The mean nearest-neighbour distance of In5Ag3Au2Sn2 (Cm) as a function of biaxial strain in the (001) plane

For In5Ag3Au2Sn2 (Cm), we want the biaxial strain in the (001) plane at which its mean nearest-neighbour distance equals 2.849 Å within 0.002 Å. Runs with PBEsol in VASP settle this. Only the settings -1, 0, +1 and +2 % were available for the calculations.

Starting with 0 %, we get 2.869 Å.

Since the value is too high and one run leaves the direction open, we add a run at +2 %, giving 2.849 Å. Since the result now agrees with the target within the tolerance, no further runs are needed.